### Effective hole mass across crystals that contain manganese

Using PBE in GPAW, candidates from 12 crystals that contain manganese are calculated one after the other until one has an effective hole mass within 0.1 mₑ of 0.8 mₑ.

Previous calculations give these minimum direct gaps for the candidates.

| candidate | structure | minimum direct gap (eV) |
|---|---|---|
| KMnI3 | P6_3/mmc | 1.757 |
| MnF2 | rutile | 2.160 |
| TiMnO3 | R-3 | 1.417 |
| Mn2BiBr | P-6m2 | 0.350 |
| Nb2MnCoSb2 | R3m | 0.304 |
| Mn2BiI | P-6m2 | 0.476 |
| Mn2InCuTe4 | I-42m | 0.903 |
| NaMn2InSe4 | I-42m | 1.496 |
| Mn2PCl | R-3m | 0.983 |
| MgMn2Se3 | Cmcm | 0.551 |
| NaMnBi | P4/nmm | 0.513 |
| NaMn2InS4 | I-42m | 1.811 |

Previous data on crystals that contain manganese link a larger minimum direct gap to a larger effective hole mass in most cases, and that steers which candidate comes next.

The search starts with MgMn2Se3, whose effective hole mass comes out at 0.3 mₑ. Too low. Next is Mn2PCl, which has a larger minimum direct gap (0.983 eV), giving 0.8 mₑ. That matches the target within tolerance, and the search ends with this crystal.